Using VASP with PBEsol, we searched for the pressure that brought the density of YScAlN3 (P2/c) to 5.18 g/cm³, within a tolerance of 0.02 g/cm³. Only the settings 0, 5, 10 and 15 GPa were available for the calculations.

The starting point was 0 GPa, with a result of 4.96 g/cm³. The next step followed from the fact that pressure raises the density. Given that the value so far was too low, 10 GPa was evaluated and produced 5.19 g/cm³. This value fell within the tolerance, so the search was concluded after two runs.